What we want is the biaxial strain in the (0001) plane at which NaMoO2 (R-3m) has a mean nearest-neighbour distance of 2.170 Å, give or take 0.001 Å. To find it, we run PBEsol calculations in VASP. Our options for the calculation are -1.2, 0, +1.2 and +2.4 %. Any answer has to be one of these.

First we try +2.4 %, which gives 2.177 Å. With the value too high, and given that stretching a crystal usually moves its atoms apart, the next setting to try is +1.2 %. It gives 2.170 Å. This one meets the target, since +1.2 % gives 2.170 Å, and we needed two runs to get there.